The goal here is to find, among 8 crystals with the rock-salt structure, one with an effective hole mass of 1.087 mₑ, within 0.030 mₑ. Candidates were calculated one after another with PBE in Elk 10.4.9. The crystal structures were relaxed beforehand with r2SCAN, a different method from the one used for the values here.

For reference, here is the minimum direct gap of every candidate, taken from previous calculations.

| candidate | minimum direct gap (eV) |
|---|---|
| MgO | 4.86 |
| RbI | 3.85 |
| KBr | 4.43 |
| MgS | 3.75 |
| KI | 3.94 |
| AgCl | 3.00 |
| NaI | 3.67 |
| MgSe | 2.55 |

Earlier results for crystals with the rock-salt structure show that those with a larger minimum direct gap mostly have a larger effective hole mass. This guides the choice of the next candidate.

The search begins with MgSe, which gives 0.352 mₑ.

The result lies below the target. We therefore moved to a larger minimum direct gap and tried KI (3.94 eV), which gives 1.071 mₑ.

This crystal is the one we were looking for, so the search stops here.